I looked among 9 crystals of space group Pm for an effective electron mass of 0.351 mₑ, within 0.009 mₑ. The effective electron mass was calculated for one candidate after another, with PBE in GPAW. All calculations start from structures that I relaxed earlier with PBEsol.

The following table shows, for every candidate, the band gap known from earlier calculations.

| candidate | band gap (eV) |
|---|---|
| MgSc2Ga2CdO8 | 2.476 |
| YAlGa2N4 | 1.370 |
| YAlIn2N4 | 0.761 |
| AlGaAsP | 1.245 |
| ZrZnAl2N4 | 2.474 |
| ZnCd3Sn2O8 | 0.569 |
| MgSc2Al2CdO8 | 2.957 |
| MgSc2In2CdO8 | 1.699 |
| Mg3HgSe4 | 1.316 |

I relied on a trend seen in earlier results for crystals of space group Pm: where the band gap is larger, the effective electron mass is mostly larger as well.

My first calculation was for YAlIn2N4. The result is 0.150 mₑ. Since the result is too low, the next candidate has a larger band gap. I chose MgSc2Ga2CdO8 (2.476 eV), which gives 0.366 mₑ. A straight line through the last two results puts the target at a band gap of about 2.357 eV. Of the remaining candidates, ZrZnAl2N4 comes closest (2.474 eV), and it gives 0.351 mₑ. This crystal is the one I was looking for.